# Finding the biaxial strain in the (010) plane that gives WMo3N2 (C2/m) a chosen density

This part searches for a value of the biaxial strain in the (010) plane that brings the density of WMo3N2 (C2/m) to 11.054 g/cm³. Results within 0.030 g/cm³ count as a match. The method is r2SCAN, and the program is VASP. The calculations can only be done at -2, -1, 0, +1 and +2 %.

At 0 %, the first run gives 11.387 g/cm³. So far the result is too high. Since stretching a crystal usually lowers its density, the next setting should be +2 %. The run with +2 % gives 11.073 g/cm³. This is within the tolerance. The search is complete.